# Search over biaxial strain in the (0001) plane for a chosen mean nearest-neighbour distance of AlB2PN2 (P3m1)

For AlB2PN2 (P3m1), the biaxial strain in the (0001) plane is sought at which the mean nearest-neighbour distance comes to 1.652 Å (within 0.001 Å). Calculations with PET-OMat-S in UPET were used for this. The available settings are limited to -1.5, -0.75, 0, +0.75 and +1.5 %.

Starting at 0 %, the result is 1.657 Å. The value so far is too high. Since stretching a crystal usually moves its atoms apart, the next run uses -0.75 %, which gives 1.654 Å.

The linear estimate based on the last two points is about -1.25 %. Since -1.5 % is the nearest setting that can be used, it was run next and yields 1.652 Å. This falls within the tolerance, so the search is complete after three runs.